At which share of Ba replaced by Sr does the volume per atom of Ba2In2O5 (Ima2) reach 16.974 Å³, within 0.080 Å³? We answer this with SevenNet-0 calculations in SevenNet. The available settings are 0, 25, 50, 75 and 100 %. Runs at any other setting are not possible.

The first run, at 100 %, gives 16.156 Å³. The first setting lies at the end of the range. Its value is too low. So the search continues on the one side that is left, with 75 %. This gives 16.559 Å³.

Fit a straight line to the last two points. It predicts the target at about 49 %. So we try 50 %, which gives 16.988 Å³. This meets the target. The search is over after three runs.

The table below lists all runs in the order they were made.

| share replaced (%) | volume per atom (Å³) |
|---|---|
| 100 | 16.156 |
| 75 | 16.559 |
| 50 | 16.988 |